### The minimum direct gap of WMoSe4 (P-3m1) as a function of pressure

Calculations with rev-vdW-DF2 in VASP are used to answer one question: at which pressure does WMoSe4 (P-3m1) reach a minimum direct gap of 1.42 eV, within 0.01 eV? The available settings are limited to 0, 1.5, 3 and 6 GPa. Other settings cannot be computed.

Our first run is at 0 GPa. It yields 1.27 eV. The opening run, at one extreme of the settings, fell short of the target. Because of this, only settings on one side are left. We try 3 GPa next and obtain 1.35 eV. The last two runs define a straight line. It meets the target at about 5.6 GPa, so we take the nearest setting, 6 GPa. The result is 1.42 eV. This meets the target of 1.42 eV within the tolerance. The search took three runs.